# Pressure as a control on the longitudinal speed of sound of BN (zinc blende)

For BN (zinc blende), the question is which pressure yields a longitudinal speed of sound of 16.46 km/s within 0.06 km/s. Calculations with PBEsol, carried out in Quantum ESPRESSO 7.5, provide the answer. Calculations are available only at the following settings: 0, 5, 10 and 20 GPa.

At 0 GPa, the initial run returns 16.04 km/s.
Starting from an end setting, the search obtained a value below the target, so only settings on the opposite side remain under consideration. Of these, 5 GPa is taken next and gives 16.20 km/s.
The last two runs, joined by a straight line, point to roughly 13.1 GPa. At 10 GPa, the closest setting available, the value is 16.35 km/s.
The value approached the target but did not reach it. Moving on to 20 GPa, the result is 16.63 km/s.
The settings 10 GPa and 20 GPa are neighbours in the available range, and the target of 16.46 km/s lies between their results, yet neither result falls within the tolerance. The closest is 10 GPa, with 16.35 km/s. A straight line between the two results would reach the target at about 13.9 GPa.